Searching crystals that contain germanium for a wanted Drude plasma energy

Among 15 crystals that contain germanium, which one reaches a Drude plasma energy of 6.996 eV, within 0.200 eV? We calculate the Drude plasma energy with PBE in VASP, candidate by candidate.

The Fermi velocity of every candidate is known from earlier calculations. Here they are.

| candidate | structure | mean Fermi velocity (×10⁵ m/s) |
|---|---|---|
| Ru2SiGe | Heusler | 8.40 |
| ZrWGe2 | P-6m2 | 3.64 |
| Ag3Ge | Cu3Au type | 10.02 |
| CoPdGe | P3m1 | 2.82 |
| TaNbGe2 | R-3m | 4.49 |
| ScGe | Cmcm | 4.39 |
| TaWGe | P3m1 | 4.59 |
| FeCoSiGe | P4mm | 2.89 |
| ZrHfGe2 | P4/mmm | 4.06 |
| HfVGe2 | R-3m | 2.56 |
| BaGe | Cmcm | 3.61 |
| Li2CuGe | F-43m | 9.20 |
| ZnAg2Ge | Heusler | 10.00 |
| TiGe | rock salt | 3.50 |
| HfRu2Ge | P4/mmm | 2.77 |

We know something from earlier results. In crystals that contain germanium, the Drude plasma energy is mostly higher when the Fermi velocity is higher. The search uses this.

First candidate: Ag3Ge, with a Drude plasma energy of 7.360 eV. Above the target, so we move to a lower Fermi velocity. Li2CuGe (9.20 ×10⁵ m/s) yields 6.767 eV. Drawing a straight line through the last two results gives about 9.52 ×10⁵ m/s for the Fermi velocity. Of those left, ZnAg2Ge (10.00 ×10⁵ m/s) is nearest: 6.867 eV. This is the crystal we were looking for. Its result matches the target, 6.996 eV.